# Tuning the maximum zone-centre phonon frequency without LO shift of ZnSiN2 (R-3m) by strain along [0001] under uniaxial stress

Target: a maximum zone-centre phonon frequency without LO shift of 706.46 cm⁻¹ (within 0.80 cm⁻¹) for ZnSiN2 (R-3m). The strain along [0001] under uniaxial stress is varied and each setting is calculated with PBEsol in VASP. The entries for this crystal cover 0, +0.8, +1.6 and +2.4 % and no other settings.

A first calculation at +1.6 % yields 711.56 cm⁻¹. The value is above the target. With one point the direction is unknown, so the next run is at 0 %, giving 722.15 cm⁻¹. A straight line through the last two runs reaches the target at about +2.37 %. The nearest available setting, +2.4 %, gives 705.98 cm⁻¹. With this run the target of 706.46 cm⁻¹ is reached within the tolerance, after three runs in all.